Search among crystals that contain selenium for a target band gap

Calculations with TASK in VASP 6.6.1 are run on 13 crystals that contain selenium, one after the other, until one has a band gap of 1.90 eV within 0.10 eV. The geometries used here come from a prior HSE06 relaxation. We already have the mean atomic mass for every candidate, as follows.

| candidate | mean atomic mass (u) |
|---|---|
| CuBSeS (I2_12_12_1) | 46.35 |
| Cd4HgTe4Se (R3m) | 123.96 |
| MnCd4Te4Se (R3m) | 109.39 |
| In2Ag2TeSe3 (C2) | 101.24 |
| Mg2CdSe3 (Cc) | 66.32 |
| Al4CoAs4Se (R3m) | 54.55 |
| Ca2Mg4Se3S3 (P2/m) | 42.54 |
| Cd3Hg2SeS4 (I-4m2) | 94.56 |
| Na3SbSe4 (I-43m) | 63.33 |
| CdSe (wurtzite) | 95.69 |
| Cd4HgTe4Se (Imm2) | 123.96 |
| Al2CuAsSe2 (I-4m2) | 58.40 |
| AlAuSe2 (I-42d) | 95.47 |

Earlier data on crystals that contain selenium show a trend. A higher mean atomic mass mostly comes with a smaller band gap. A first calculation on Cd4HgTe4Se (Imm2) gives 1.17 eV. The value is below the target, so we pick a lower mean atomic mass. In2Ag2TeSe3 has 101.24 u and gives 1.02 eV. The result for In2Ag2TeSe3 moved away from the target, against the rule of thumb. The mean atomic mass is not all that counts. The search continues. To bring the value up, a crystal with a lower mean atomic mass is chosen. This is Na3SbSe4 (63.33 u), which gives 2.00 eV. This is the crystal sought. The search ends after three runs.